The target is a density of 4.96 g/cm³ for TiC (rock salt), with a tolerance of 0.01 g/cm³. The setting to be varied is the biaxial strain in the (111) plane. All runs use PBEsol in the unnamed plane-wave code. Calculations are available only at the following settings: 0, +1, +2 and +3 %.

The first setting is 0 %. It gives 5.03 g/cm³.

So far the result is too high. It is known that stretching a crystal usually lowers its density. The search therefore moves to +1 %. The value there is 4.96 g/cm³.

The result is close enough to 4.96 g/cm³. The search is complete after two runs.